Using VASP at the PBEsol level, we search for the share of Br replaced by Cl at which CsPbBr3 (Pnma) attains a formation energy of -1.4337 eV/atom, to within 0.0020 eV/atom. Runs are available exclusively at 0, 8.3, 66.7, 91.7 and 100 %, and no intermediate settings were examined.

The search begins at 0 %, where the value is -1.4286 eV/atom. With the extreme setting yielding an excessive value in the first run, the remaining candidates all lie on a single side. The subsequent calculation at 66.7 % returns -1.5086 eV/atom. Since the target falls between the values obtained at 0 % and 66.7 %, an intermediate setting, 8.3 %, is chosen next. It gives -1.4369 eV/atom. The search terminates without success. The settings 0 % and 8.3 %, which are neighbours in the available range, bracket -1.4337 eV/atom without either meeting the tolerance. Of these, 8.3 % comes closest, with -1.4369 eV/atom, and linear interpolation suggests approximately 5.1 %.